## Finding the thickness of a film with (100) faces at which VO2 (rutile) has the required surface energy

The aim is to find the thickness of a film with (100) faces at which the surface energy of VO2 (rutile) comes to 0.702 J/m², within 0.002 J/m², using PBEsol calculations in GPAW 26.7.0. Calculations can be carried out only at the following settings: 4.5, 6.8, 9.1 and 11.3 Å.

A first run at 6.8 Å yields 0.779 J/m². To find the direction, a second run is made at 4.5 Å, because the first value is too high. The result is 0.831 J/m². A run on the other side, at 9.1 Å, follows because the last step led away from the target. It gives 0.702 J/m². This is within the tolerance of the target, and the search ends.